Using GFN1-xTB in tblite, we search for the biaxial strain in the (11-20) plane that gives Si4GeSnC4 (P3m1) an in-plane stress of -5.3 GPa, within a tolerance of 0.5 GPa. Keep in mind that the runs are limited to -1.6, -0.8, +0.8 and +1.6 %.

A first run at +1.6 % comes out at 5.2 GPa.
The current value is too high. From physics, more stretching needs more tensile stress, so the search moves on to +0.8 %. The result is 2.7 GPa.
Drawing a straight line through the last two results, we expect the target at about -1.76 %. At -1.6 %, the nearest setting we can use, the result is -5.6 GPa.
That meets the target, so we stop after three runs.